### Control of mean nearest-neighbour distance in Tl4PbTe3 (I4/mcm) by biaxial strain in the (001) plane

At what biaxial strain in the (001) plane does the mean nearest-neighbour distance of Tl4PbTe3 (I4/mcm) reach 3.2199 Å, within 0.0004 Å? Calculations with PET-MAD-S 1.6 in UPET are used to answer this. Calculations are available only at 0, +0.75, +1.5 and +2.25 %.

We start at 0 %, which gives 3.2271 Å. Settings on only one side remain after the first run, at an extreme setting, returned a value that is too high. Running +0.75 % next gives 3.2239 Å. A linear estimate from the last two runs places the target near +1.69 %. The closest setting that can be run is +1.5 %, and it gives 3.2212 Å. The last step went in the right direction but not far enough, so the next run is at +2.25 %. It gives 3.2191 Å. None of the available settings gives a result within the tolerance. The target 3.2199 Å lies between the results of the neighbours +1.5 % and +2.25 %. The closer one is +2.25 %, at 3.2191 Å. A linear estimate places the target at about +1.96 %.